## Screening of crystals that contain gallium for a target mean nearest-neighbour distance

Among 15 crystals that contain gallium, the one with a mean nearest-neighbour distance of 2.7123 Å, within 0.0300 Å, is sought. The mean nearest-neighbour distance is calculated for one candidate at a time with rSCAN in VASP.

The candidates are listed below together with their mean atomic masses, which are known in advance.

| candidate | structure | mean atomic mass (u) |
|---|---|---|
| ScGaInN3 | P3m1 | 45.3 |
| LiGaAg2 | Heusler | 73.1 |
| ScAlGa2N4 | Cmmm | 33.4 |
| Al3GaP4 | P-43m | 34.3 |
| Ga3AlAs4 | P-43m | 67.0 |
| TiGaN2 | P4/mmm | 36.4 |
| YGaN2 | P4/mmm | 46.7 |
| GaHgSbSe | R3m | 117.8 |
| Ga4As3P | Amm2 | 66.8 |
| GaAlP2 | Pmc2_1 | 39.7 |
| AlGa2Sb3 | I-4m2 | 88.6 |
| AlGaBiSb | Pmm2 | 106.9 |
| BaZrGa2O6 | P4/mmm | 46.4 |
| GaIn3N4 | P-43m | 58.8 |
| YGa2 | P6/mmm | 76.1 |

Among crystals that contain gallium, earlier results indicate that the mean nearest-neighbour distance is mostly larger where the mean atomic mass is higher. This trend was used in selecting candidates.

For ScAlGa2N4, the first candidate, the mean nearest-neighbour distance is calculated to be 2.0797 Å. A crystal with a higher mean atomic mass is required because the result lies below the target. AlGaBiSb, with a mean atomic mass of 106.9 u, is calculated next and gives 2.7016 Å. As this value lies within the tolerance of the target, the search among the crystals was concluded with this candidate.